## Screening crystals of space group I-4 by effective electron mass

Out of 12 crystals of space group I-4, we want one whose effective electron mass comes to 0.11 mₑ, with a tolerance of 0.02 mₑ. The effective electron mass is computed with r2SCAN in the unnamed code, one candidate after another. From earlier calculations we already know the band gap of every candidate. The values are collected here:

| candidate | band gap (eV) |
|---|---|
| MgZnGe2As4 | 0.8 |
| Ga4SiGeS2 | 1.5 |
| GaAgSnS4 | 1.9 |
| AlAgSiS4 | 3.4 |
| MgCdPb2P4 | 0.3 |
| AgGeBO4 | 2.3 |
| LiAgB2Se4 | 2.3 |
| BeAg2SnS4 | 1.4 |
| BaCaW2S8 | 1.5 |
| GaAg2BTe4 | 1.1 |
| AlAgSiSe4 | 2.3 |
| AlAgSiTe4 | 1.5 |

For crystals of space group I-4, earlier results suggest that the band gap and the effective electron mass rise together: a larger band gap mostly means a larger effective electron mass. The choice of candidate follows this rule.

We start with MgCdPb2P4, which gives 0.04 mₑ.

That is too low, so we move to a crystal with a larger band gap: MgZnGe2As4, at 0.8 eV. It gives 0.07 mₑ.

We are below the target. The next crystal, BeAg2SnS4, has a larger band gap (1.4 eV) and gives 0.21 mₑ.

Drawing a straight line through the last two points, we expect the target near a band gap of 1.0 eV. We pick GaAg2BTe4 (1.1 eV), the nearest remaining, and get 0.10 mₑ.

This is the crystal we were looking for, so the search stops here.